The mean nearest-neighbour distance of CoIr (Pm) depends on the biaxial strain in the (010) plane. We look for the biaxial strain in the (010) plane that gives 2.5074 Å, within 0.0030 Å. For this we run PBE calculations in VASP. The calculations can be done only at -3, -2, -1 and 0 %.

The first setting tried is -3 %. It yields 2.4836 Å. The result so far is too low. We know that stretching a crystal usually moves its atoms apart. So the next run uses -1 %. It gives 2.5282 Å. By a straight line through the last two points, the target lies at about -1.9 %. We run at -2 %, the nearest setting. This gives 2.5057 Å. The result agrees with 2.5074 Å within the tolerance. The search ends after three runs.

The following table summarizes each run from the steps above. Rows appear in the order of the calculations.

| strain (%) | mean nearest-neighbour distance (Å) |
|---|---|
| -3 | 2.4836 |
| -1 | 2.5282 |
| -2 | 2.5057 |